**Finding the pressure at which SiGe (CsCl type) reaches a given density**

At what pressure does the density of SiGe (CsCl type) reach 4.91 g/cm³, to within 0.01 g/cm³? We answer this with calculations using PBE in the unnamed plane-wave code. The setting cannot be varied freely here, because results can be obtained at -2, -1, 0, 0.3, 0.7, 1.5, 3, 5, 7.5 and 10 GPa and at no other values.

We begin at 0 GPa and obtain 4.87 g/cm³. At this stage the value is too low. It is known that pressure raises the density, and so the setting 0.3 GPa should bring the value closer to the target. The run gives 4.89 g/cm³.

Drawing a straight line through the last two results, we expect the target near 0.60 GPa. We therefore run at 0.7 GPa, the closest setting available, and obtain 4.91 g/cm³. That is close enough to 4.91 g/cm³ to meet the tolerance, and the search is therefore finished.